I am looking for a crystal among 12 crystals of three elements whose volume per atom is 15.6 Å³, give or take 0.2 Å³. Each candidate is calculated separately with PBE in VASP. Known values of the mean atomic mass for all candidates:

```
candidate            mean atomic mass (u)
Er2Ga8Fe (P4/mmm)                   86.20
TaNb3C4 (P-6m2)                     63.46
Ti2MnCo (P4/mmm)                    52.40
Fe3Cu7Sn3 (P6_3)                    74.50
CoNi2Ge6 (Immm)                     68.01
TaNbO5 (Imma)                       50.55
ScHfRu2 (P4/mmm)                   106.40
Si3SnC4 (P-43m)                     31.38
CoNi2Cu2 (I4/mmm)                   60.68
Hf3RuN4 (R-3m)                      86.57
HoMn9In2 (P6_3/mmc)                 74.08
RuWMo2 (Heusler)                   119.20
```

For crystals of three elements, earlier results link a higher mean atomic mass to a larger volume per atom in most cases. That guided which candidate I took.

1. The first candidate is Fe3Cu7Sn3, with a volume per atom of 14.4 Å³.
2. The value lies below the target, which points to a higher mean atomic mass. The next candidate is Hf3RuN4, with 86.57 u, and it yields 11.1 Å³.
3. This is against the rule of thumb: Hf3RuN4 lies further from the target than before. Other factors besides mean atomic mass play a part, so I keep searching. Since the result is below the target, I picked a crystal with a higher mean atomic mass: RuWMo2, at 119.20 u. It gives 15.5 Å³.

The result meets the target value 15.6 Å³, so this is the crystal I was looking for.